Among 11 crystals of space group P-4m2, one with a Fermi velocity of 4.561 ×10⁵ m/s, within 0.090 ×10⁵ m/s, is sought. Calculations use r2SCAN in the unnamed plane-wave code, one candidate per run.

Candidate mean nearest-neighbour distances from earlier calculations are tabulated below.

```
candidate	mean nearest-neighbour distance (Å)
VWC2	1.980
ZnCuS2	2.274
MoSiC2	1.940
WSiC2	1.944
AlSbAs2	2.552
InAuSb2	2.713
ZnCuO2	1.957
TiWC2	2.017
In2SbN	2.390
GePb2C	2.469
VSiC2	1.916
```

Among crystals of space group P-4m2, mean nearest-neighbour distance and Fermi velocity mostly rise together in earlier results: a larger mean nearest-neighbour distance goes with a higher Fermi velocity. The search uses this. The search starts with InAuSb2, which gives 6.983 ×10⁵ m/s. The result is above the target, so the next candidate has a smaller mean nearest-neighbour distance: ZnCuS2, at 2.274 Å. It gives 3.352 ×10⁵ m/s. By a linear estimate from the last two results, the target lies at a mean nearest-neighbour distance near 2.420 Å. In2SbN, at 2.390 Å, is the closest remaining candidate and gives 4.553 ×10⁵ m/s. The target of 4.561 ×10⁵ m/s is met by this crystal, and the search stops here.